# Tuning the minimum direct gap of Ba2HfTiO6 (Pmm2) by shear strain between [100] and [010]

We search for the shear strain between [100] and [010] that brings the minimum direct gap of Ba2HfTiO6 (Pmm2) to 3.137 eV ± 0.009 eV, using r2SCAN in the unnamed code. Calculations are available only at 0, +1.8, +3.6 and +5.4 %.

The first run, at +5.4 %, gives 2.961 eV.

At the end of the range, the first run fell short of the target. That leaves the settings on one side only. With +3.6 %, the result is 3.039 eV.

A straight line through the two latest results crosses the target at roughly +1.3 %. With +1.8 % as the nearest available setting, the run gives 3.102 eV.

A linear estimate from the last two points gives about +0.8 %. The closest setting available, 0 %, gives 3.133 eV.

The tolerance is met, and the search concludes.